Goal: find the biaxial strain in the (010) plane that brings the volume per atom of GaInN2 (Cm) to 13.103 Å³ within 0.020 Å³, using PBEsol calculations in VASP. Only the following settings can be run: -2.25, -1.5, -0.75 and 0 %.

At 0 % the result is 13.334 Å³. It is known that stretching a crystal usually gives it more volume. The value I have is too high, so I stepped to -0.75 % on the appropriate side and obtained 13.213 Å³.

The straight line through the last two results meets the target at about -1.43 %. At -1.5 %, the closest setting, the result is 13.099 Å³. That meets the target within tolerance. I ended the search after three runs.